Which isotropic strain gives MgS (rock salt) a pressure of 1.08 GPa, within 0.40 GPa? We find out by calculation with r2SCAN in the unnamed code. Only the settings -3, -2.5, -2, -1.5, -1 and -0.5 % are open to us.

The starting point is -2 %. There the value is 5.47 GPa. So far the value is too high. We know that compressing the lattice raises the pressure. The search therefore moves to -1 %. The result is 2.56 GPa. A straight line through the last two runs reaches the target at about -0.49 %. The nearest available setting is -0.5 %. It gives 1.24 GPa. This meets the target within the tolerance. The search took three runs.